Which of 13 films with (10-10) faces has a surface energy of 3.134 J/m², within 0.100 J/m²? The surface energy is calculated with SevenNet-0 in SevenNet, one candidate at a time. Earlier calculations give the mean nearest-neighbour distance of each candidate, listed in the table below.

| candidate | crystal structure | film | mean nearest-neighbour distance (Å) |
|---|---|---|---|
| ZrHf2C3(10-10) | P-3m1 | 11.3 Å | 2.2460 |
| Ta2NbC3(10-10) | P-3m1 | 8.2 Å | 2.1099 |
| MgO(10-10) | wurtzite | 14.3 Å | 1.9537 |
| MgTe(10-10) | wurtzite | 7.9 Å | 2.7339 |
| CoCu(10-10) | NiAs type | 6.4 Å | 2.4329 |
| CrPdSb2(10-10) | P-3m1 | 10.6 Å | 2.7106 |
| ZrAlNi(10-10) | P-62m | 6.0 Å | 2.5454 |
| MoP(10-10) | NiAs type | 5.5 Å | 2.4441 |
| Hf2CN(10-10) | P-3m1 | 11.0 Å | 2.2565 |
| Zr2HfN3(10-10) | P-3m1 | 11.1 Å | 2.1884 |
| RhPb(10-10) | P6/mmm | 11.4 Å | 2.7719 |
| MgZn2(10-10) | P6_3/mmc | 4.5 Å | 2.7263 |
| PtPb(10-10) | NiAs type | 14.9 Å | 2.8229 |

Among films with (10-10) faces, a larger mean nearest-neighbour distance mostly goes with a lower surface energy, according to earlier results. This helps us choose the next candidate. Starting with MgZn2(10-10), we find a surface energy of 0.764 J/m². This is too low, so we turn to a crystal with a smaller mean nearest-neighbour distance: Ta2NbC3(10-10), with 2.1099 Å. It gives 3.119 J/m². This crystal meets the requirement, and we stop here after two runs.